The question is which of 12 crystals that contain tellurium has a minimum direct gap of 1.1 eV, within 0.1 eV. I answer it by calculating the candidates one after another with PBEsol+D3(BJ) in GPAW. The crystal structures used here had already been relaxed with r2SCAN+D3(BJ) before I ran these calculations.

Here is the mean atomic mass of every candidate, known in advance.

```
candidate,mean atomic mass (u)
Al2TeSe (P-6m2),65.13
Ga2TeSe (P-6m2),86.50
BiSbTe3 (Cm),142.71
Ga4TeSeS2 (Cm),68.70
GaSb3Te2SeS3 (Cm),86.54
TeH2O4 (P2_12_12_1),27.66
Te6H2C7 (P-1),56.78
Bi3SbTe4S2 (Cm),132.32
TeI4 (I4_1/amd),127.04
Al8Te2Se3S3 (Cm),50.26
TeCl4 (I4_1/amd),53.88
CuTe2I (P2_1/c),111.41
```

Earlier results for crystals that contain tellurium show that those with a higher mean atomic mass mostly have a smaller minimum direct gap, and I used this to guide my choice.

1. First I calculated GaSb3Te2SeS3, and the minimum direct gap is 0.5 eV.
2. The value is below the target. I therefore chose TeCl4, with its lower mean atomic mass of 53.88 u, and got 2.9 eV.
3. From a linear estimate over the last two runs, the mean atomic mass should be about 78.38 u. The closest remaining candidate is Ga2TeSe at 86.50 u, which gives 0.2 eV.
4. Drawing a straight line through the two latest results suggests a mean atomic mass of roughly 75.63 u. The closest remaining crystal is Ga4TeSeS2, at 68.70 u, which yields 0.9 eV.
5. A straight line through the last two results puts the target at a mean atomic mass of about 63.61 u. Of the remaining candidates, Al2TeSe comes nearest (65.13 u), and it gives 1.1 eV.

I therefore ended the search here, since this is the crystal I set out to find.